This search varies the pressure for Li7AuO4 (R-3m). The target is a band gap of 5.00 eV, give or take 0.02 eV. The calculations use GLLB-SC in GPAW 26.7.0. Structure relaxation was done separately, with PBE. The runs are limited to 0, 4, 8 and 16 GPa.

The first run, at 0 GPa, gives 4.87 eV. The first run at an extreme setting gave a value that was too low. This leaves settings on one side only. We therefore try 4 GPa. The result is 4.99 eV. The tolerance is met, so the search ends. It took two runs in total.